### The in-plane stress of WMo3S8 (Imm2) as we varied the biaxial strain in the (010) plane

We wanted to find the biaxial strain in the (010) plane at which WMo3S8 (Imm2) had an in-plane stress of 2.716 GPa, give or take 0.600 GPa. For that we ran PBE+D3(BJ) in VASP. Only the settings -2, -1, +1 and +2 % are admissible for the calculations.

We started at -1 % and got -2.990 GPa. At this point the value was too low. We knew that more stretching needs more tensile stress, so we moved to +2 %, which gave 5.359 GPa. Joining the last two results with a straight line pointed to about +1.1 % for the target. The run at +1 %, the nearest available setting, gave 2.776 GPa. This was close enough to 2.716 GPa, so no further runs were needed.